# Reaching a set minimum direct gap in Mo4SeS7 (P3m1) by varying the pressure

The question is which pressure gives Mo4SeS7 (P3m1) a minimum direct gap of 1.360 eV, to within 0.007 eV. I answered it with LDA calculations in GPAW. All structures had been relaxed with PBE+D3(BJ) before these runs. Runs are only available at 0, 1, 2, 3 and 4 GPa.

First run at 0 GPa, result 1.255 eV.
2 GPa comes next, because the first run sat at the limit of the settings and fell short, leaving only one side. It gives 1.327 eV.
A straight line through the last two runs reaches the target at about 2.9 GPa. The nearest available setting is 3 GPa, which gives 1.360 eV.
That meets the target of 1.360 eV within the tolerance, so no further runs are needed.

The table lists every run from above in the order it was made.

\begin{tabular}{lr}
\hline
pressure (GPa) & minimum direct gap (eV) \\
\hline
0 & 1.255 \\
2 & 1.327 \\
3 & 1.360 \\
\hline
\end{tabular}